At which biaxial strain in the (0001) plane does the effective hole mass of Cs4TaBiCl12 (R-3m) come to 3.24 mₑ, within 0.02 mₑ? Calculations with PBE in VASP answer this. Calculations can be run only at the following settings: -1, -0.5, 0, +0.5 and +1 %.

At 0 %, the first calculation gives 3.31 mₑ. This is too high, and one run alone does not show which way to go, so a second run is made at −1 %. It gives 3.11 mₑ. From the last two runs, a linear estimate places the target near −0.35 %. The run at −0.5 %, the nearest available setting, gives 3.24 mₑ. The value falls within the tolerance of the target, which completes the search in three runs.